The strain along [010] under uniaxial stress at which the band gap of ScAlGaInO6 (Cm) reaches 2.555 eV, within 0.009 eV, is sought by calculations with PBEsol in Quantum ESPRESSO. Calculations can be carried out at -1.5, 0, +1.5 and +3 % and at no other settings.

The initial calculation is performed at 0 % and yields 2.495 eV. The value lies below the target. To establish the direction, a further run is made at -1.5 %, which gives 2.549 eV. With this, 2.555 eV is reached within the tolerance, and no further setting is tried.